Problem: which of 15 crystals that contain scandium has a Debye temperature of 353 K, within 20 K? I calculate the Debye temperature with MACE-MPA-0 in MACE, one candidate at a time. Below is the mean atomic mass of every candidate, known before the search.

```
candidate       structure  mean atomic mass (u)
MgSc2O4               R3m                  25.5
Sc4GaIn3N8             Pm                  44.1
ScSb            rock salt                  83.4
Sc4AlN5              R-3m                  27.7
ScHf4N5              I4/m                  82.9
ScAl4Ga2InO12          P1                  30.0
ScCu            CsCl type                  54.3
La2Sc8AlInN12        C2/m                  39.5
Li2ScSbS4            C2/m                  38.6
ScHf2Nb              Pmm2                 123.7
Li3ScMo2As2O14        P-1                  28.7
Sc3InO6               R-3                  34.6
YScAl2O6           P4/mmm                  28.4
Sc5GaN6             P-6m2                  31.5
KScSn2O6             Amm2                  41.7
```

Earlier results for crystals that contain scandium show that those with a higher mean atomic mass mostly have a lower Debye temperature. I use this to choose the next candidate.

First I calculate Sc4AlN5: 887 K. Too high. I move to a higher mean atomic mass and choose ScHf2Nb (123.7 u), which gives 236 K. Too low. I move to a lower mean atomic mass and choose ScSb (83.4 u), which gives 306 K. Linear estimate: a mean atomic mass of about 56.3 u. Among the remaining crystals ScCu is closest, with 54.3 u, and I find 365 K. That matches the target of 353 K within the tolerance, so I stop here.